We search 10 crystals that contain nickel for a Fermi velocity of 7.1 ×10⁵ m/s, within 0.1 ×10⁵ m/s, and calculate the Fermi velocity for one candidate at a time with PBE+D3(BJ) in GPAW 26.7.0. We already know the mean atomic mass of all candidates, as the following table shows.

| candidate | structure | mean atomic mass (u) |
|---|---|---|
| NiPtS2 | R3m | 79.5 |
| NiPtSe2 | R3m | 102.9 |
| Ni2TeS | R3m | 69.3 |
| NiSe | P4/nmm | 68.8 |
| CaNiPI | R3m | 64.2 |
| NiS | P4/nmm | 45.4 |
| NiTe | R-3m | 93.1 |
| Ni2TeSe | P4mm | 81.0 |
| NiPtTe2 | R3m | 127.2 |
| NiTeSe | P3m1 | 88.4 |

Among crystals that contain nickel, a higher mean atomic mass mostly goes with a higher Fermi velocity, according to earlier results. This guides which candidate I pick next.

The first candidate is Ni2TeSe, and its Fermi velocity is 3.7 ×10⁵ m/s. To raise the result, we look for a crystal with a higher mean atomic mass. NiPtTe2, at 127.2 u, gives 7.1 ×10⁵ m/s. The search stops here, after two runs, because this crystal meets the target closely enough.